This section determines the biaxial strain in the (100) plane at which the minimum direct gap of ZnGeN2 (Pna2_1) reaches 1.82 eV, within 0.01 eV, using PBE calculations in CP2K. Calculations are available only at the settings -1.5, -1, -0.5 and 0 %.

The opening run is made at 0 % and gives 1.66 eV. The value from the first run, made at the end of the available range, is too low. The search accordingly moves to the settings that remain on one side, beginning with −1 %, which gives 1.78 eV. By a linear estimate through the last two points, the target lies at about −1.33 %. The next run therefore uses −1.5 % and gives 1.81 eV. This satisfies the tolerance, which concludes the search.